Among 11 point defects in crystals that contain tellurium, the aim is a defect formation energy of 1.58 eV within 0.10 eV. Candidates are calculated one after another with LDA in CP2K 2026.2.

For each candidate, earlier calculations provide the maximum shift of a host atom:

| candidate | crystal structure | defect | max. shift of a host atom (Å) |
|---|---|---|---|
| In2TeSe | Pmn2_1 | Se-on-Te antisite (site 1 of 2), cell of 32 atoms | 0.08 |
| GeSb2Te4 | R3m | Te vacancy (next to 3 Sb), cell of 27 atoms | 0.17 |
| GeBiSb3Te7 | P3m1 | Sb vacancy (site 2 of 3), cell of 35 atoms | 0.17 |
| Bi2Sb2Te5Se | Pm | Bi-on-Sb antisite (next to 1 Se and 5 Te), cell of 30 atoms | 0.08 |
| Cd3HgTe2Se2 | P3m1 | Cd vacancy (site 3 of 3), cell of 31 atoms | 0.40 |
| Zn5Cd5Te8S2 | Cm | Zn interstitial, cell of 41 atoms | 1.10 |
| Al2TeSe | – | Te vacancy, sheet, cell of 35 atoms | 0.48 |
| MoTeSe | P-6m2 | Se-on-Te antisite, cell of 24 atoms | 0.04 |
| TiMoTe4 | P-6m2 | Mo-on-Ti antisite, +1.5% biaxial strain in the (0001) plane, cell of 24 atoms | 0.02 |
| CdHgTeSe | Pmm2 | Te-on-Hg antisite, cell of 32 atoms | 0.48 |
| Mo4Te3Se2S3 | Cm | Mo vacancy (next to 1 S, 2 Se and 3 Te), cell of 23 atoms | 0.54 |

In earlier results for point defects in crystals that contain tellurium, those with a larger maximum shift of a host atom were mostly the ones with a higher defect formation energy. This is used to pick the next candidate.

Starting with the Se-on-Te antisite in In2TeSe, the calculation gives −0.32 eV. The next candidate, the Mo vacancy in Mo4Te3Se2S3, has a larger maximum shift of a host atom (0.54 Å), as the last result was too low. It gives 3.60 eV. From a linear estimate through the last two results, the target lies near a maximum shift of a host atom of 0.30 Å. The closest remaining candidate is the Cd vacancy in Cd3HgTe2Se2, at 0.40 Å, which gives 2.29 eV. Since the result is too high, the next candidate has a smaller maximum shift of a host atom. The Te vacancy in GeSb2Te4, with 0.17 Å, gives 1.58 eV. With this crystal found, the search is complete after four runs.